Matching a desired density of states near the Fermi level across crystals that contain manganese

To find which of 9 crystals that contain manganese reaches a density of states near the Fermi level of 1.6 states/eV per atom within 0.1 states/eV per atom, the candidates are calculated one after another with VASP 6.6.1 at the r2SCAN level. The table below lists the volume per atom of each candidate, taken from earlier calculations.

| candidate | structure | volume per atom (Å³) |
|---|---|---|
| Mn5FeSi2 | Amm2 | 12.523 |
| La2MnAlSe6 | Fm-3m | 23.864 |
| Mn2Al | I4/mmm | 11.288 |
| MnFeNi4Pt2 | Pmmm | 12.425 |
| MnRu2Sn | Heusler | 14.920 |
| MnHgSi | half-Heusler | 20.273 |
| MnFe2 | CdI2 type | 10.103 |
| MnFe | WC type | 10.120 |
| MnCo2Pb | Heusler | 14.066 |

For crystals that contain manganese, earlier results show that the volume per atom and the density of states near the Fermi level mostly move in opposite directions, with a larger volume per atom usually coinciding with a lower density of states near the Fermi level, and the search made use of this.

The search starts with MnHgSi, for which the calculation gives 0.3 states/eV per atom. The value lies below the target, which points to a candidate whose volume per atom is smaller. For MnFe, with 10.120 Å³, the result is 1.1 states/eV per atom. Because the last value is too low, MnFe2 is chosen next for its smaller volume per atom of 10.103 Å³, yielding 1.6 states/eV per atom. This crystal is therefore the one that was sought, and the search ended there.